For Na2S (antifluorite), the pressure is sought at which the density comes to 2.10 g/cm³ (within 0.02 g/cm³). The runs use PET-MAD-S 1.6 in UPET. Runs are possible only at the following settings: 0, 2, 4 and 8 GPa.

First run: 0 GPa, giving 1.88 g/cm³.

So far the value is too low, and pressure raises the density. Hence the next run uses 4 GPa. Result: 2.10 g/cm³.

This matches the target of 2.10 g/cm³ within the tolerance, so the search ends after two runs.